## A screen of crystals that contain tungsten by formation energy

The question is which of 12 crystals that contain tungsten has a formation energy of -2.42 eV/atom, within 0.09 eV/atom. The formation energy is calculated with PBEsol in VASP 6.6.1, one candidate at a time.

Earlier calculations provide the volume per atom of all candidates, as summarized below.

```
candidate         volume per atom (Å³)
WSn2 (P6_422)                   19.141
WMoO5 (Pmc2_1)                  16.666
TiWC (Cmmm)                     12.544
TiW2 (Fmmm)                     15.687
TiNi2W (P4/mmm)                 12.876
Nb2VWO8 (Pmmm)                  11.149
WMo6 (R-3)                      15.412
Nb2WMoO8 (Pmmm)                 11.300
Ta2WMo3 (P4/mmm)                16.086
VWGe4 (C2/m)                    14.603
WSiGe (F222)                    14.161
TiW6 (Fmmm)                     15.691
```

Among crystals that contain tungsten, a larger volume per atom mostly goes with a higher formation energy, according to earlier results. The search uses this trend to pick the next candidate.

1. First, WSn2 is calculated, giving a formation energy of 0.42 eV/atom.
2. Since the result exceeds the target, the next choice is TiWC, whose volume per atom of 12.544 Å³ is smaller. It yields -0.42 eV/atom.
3. With the result above the target, the search moves to a smaller volume per atom and takes Nb2VWO8 (11.149 Å³), which gives -2.42 eV/atom.

This is the crystal that matches -2.42 eV/atom, found after three runs.